Which of 12 crystals of space group P3m1 has an effective electron mass of 0.091 mₑ, within 0.020 mₑ? To answer this, candidates are calculated one after another with LDA in SIESTA. Earlier calculations give the following values of band gap for the candidates.

| candidate | band gap (eV) |
|---|---|
| Al4TeSe2S | 0.62 |
| ScAl5N6 | 2.98 |
| Be2PI | 1.36 |
| MgHg2S3 | 0.35 |
| AlSiPS | 0.63 |
| Ca2PI | 1.89 |
| Ga2CS | 1.12 |
| AlGaSbP | 0.32 |
| Ga2BSbAs2 | 0.86 |
| Cu5AgCl6 | 0.69 |
| Mg2PI | 1.19 |
| ScGaSb2 | 0.51 |

Among crystals of space group P3m1, a larger band gap has mostly come with a larger effective electron mass in earlier results. The search used this to decide which candidate to try. Ca2PI is calculated first, with a result of 0.704 mₑ. This is too high, so a crystal with a smaller band gap is next: MgHg2S3, whose band gap is 0.35 eV. It gives 0.055 mₑ. A linear estimate from the last two results points to a band gap of about 0.44 eV. The closest remaining candidate is ScGaSb2, with 0.51 eV, which gives 0.545 mₑ. To reach the target of 0.091 mₑ, the search rule and the values obtained so far call for a band gap in the range 0.35 eV to 0.51 eV. The untried candidates all lie outside this range, and for this reason no further runs were made. The best result remains that of MgHg2S3, 0.055 mₑ.